To find which of 12 crystals of the CsCl type reaches a shear modulus of 76.8 GPa within 5.0 GPa, calculations with PBEsol in Quantum ESPRESSO are made candidate by candidate. For each candidate, earlier calculations give the mean nearest-neighbour distance shown in the table.

| candidate | mean nearest-neighbour distance (Å) |
|---|---|
| ScRh | 2.757 |
| BeCu | 2.304 |
| TiBe | 2.517 |
| CrFe | 2.415 |
| TiOs | 2.651 |
| CsI | 3.902 |
| CaHg | 3.219 |
| FeSi | 2.365 |
| GaPd | 2.653 |
| CsH | 3.224 |
| AlFe | 2.464 |
| ZrOs | 2.812 |

Since earlier results for crystals of the CsCl type show a larger mean nearest-neighbour distance mostly going with a lower shear modulus, the candidates are chosen accordingly.

First comes CsI, with a shear modulus of 7.9 GPa. With the result below the target, CsH is chosen for its smaller mean nearest-neighbour distance of 3.224 Å. It gives 11.7 GPa. That is too low, so a crystal with a smaller mean nearest-neighbour distance comes next: TiBe, whose mean nearest-neighbour distance is 2.517 Å. It gives 77.8 GPa. Since this is within the tolerance of the target value, this crystal is the one that was looked for, found after three runs.